## Volume per atom of ZnBeO2 (Pmn2_1) as a function of biaxial strain in the (001) plane

The volume per atom of ZnBeO2 (Pmn2_1) depends on the biaxial strain in the (001) plane. The setting at which it reaches 9.09 Å³, within 0.02 Å³, is located here by calculations with optB88-vdW in SIESTA. Only the settings -3, -2, -1 and 0 % are accessible to calculation.

Starting at 0 %, one obtains 9.37 Å³.

The value obtained so far is too high. Since stretching a crystal usually gives it more volume, the next run is made at -2 %, which gives 9.10 Å³.

This value lies within the tolerance, so no further runs are needed.